This section describes a search for the pressure at which the calculated lattice parameter a of VBO4 (I-4) equals 4.544 Å within 0.030 Å. All runs used PET-OMat-S as implemented in UPET 0.3.1. Runs are available at 0, 2, 4 and 6 GPa and at no other settings.

A calculation at 0 GPa gives a value of 4.965 Å.

Given that pressure usually shortens the lattice parameters, and that the value found so far is too high, the search continues at 4 GPa. The result there is 4.526 Å. This meets the target within the tolerance, and the search is therefore complete.